Task: tune the strain along [010] under uniaxial stress until TaNb2VO10 (Pm) has a density of 5.107 g/cm³, within 0.004 g/cm³. All runs are PBEsol in VASP. The available settings are limited to -2, -1, 0, +1 and +2 %, and the answer must be sought among these.

Run 1 at -2 % gives 5.164 g/cm³. The value so far is too high. Since stretching a crystal usually lowers its density, the next run uses -1 %, which gives 5.144 g/cm³. Going by a linear estimate, about +0.9 %. The nearest setting is +1 %, giving 5.104 g/cm³. That matches 5.107 g/cm³ within the tolerance. Search finished.